### Selection from crystals that contain manganese by density

The density is to be calculated, candidate by candidate, for 16 crystals that contain manganese until one matches 6.1 g/cm³ within 0.4 g/cm³. All runs use PW91 in SIESTA 5.4.2. Known values of mean atomic mass for the candidates are as follows.

| candidate | structure | mean atomic mass (u) |
|---|---|---|
| MnFeRh2 | P4/mmm | 79.15 |
| MnCoPdPt5 | Pmm2 | 149.46 |
| LiMnPO4 | I-4 | 22.41 |
| La2MnGa6 | Fm-3m | 83.46 |
| MnZn | CsCl type | 60.16 |
| MnNiPdPt | Pmmm | 103.78 |
| LiMnPO4 | Fdd2 | 22.41 |
| Mn2P | P-62m | 46.95 |
| MnZn3 | Cu3Au type | 62.77 |
| LiMnPO4 | Pnma | 22.41 |
| MnNi3 | Cu3Au type | 57.75 |
| Mn2PI | P-6m2 | 66.94 |
| LiMnPO4 | R-3 | 22.41 |
| MnNiSb | half-Heusler | 78.46 |
| MnFe3 | Pmm2 | 55.62 |
| MnInO3 | P6_3/mmc | 43.55 |

Guided by earlier results for crystals that contain manganese, in which the density is mostly higher where the mean atomic mass is higher, the search proceeds accordingly.

First, MnCoPdPt5 is calculated, yielding 16.7 g/cm³.

The value is too high. Next comes MnFe3, with a lower mean atomic mass of 55.62 u, giving 9.0 g/cm³.

The result exceeds the target. We turn to LiMnPO4 (I-4), whose mean atomic mass is lower at 22.41 u, and obtain 2.9 g/cm³.

Linear estimation gives a mean atomic mass of about 39.83 u for the target. Among the candidates left, MnInO3 lies nearest at 43.55 u, and its result is 6.0 g/cm³.

With the target of 6.1 g/cm³ met, this crystal is the one sought, found after four runs.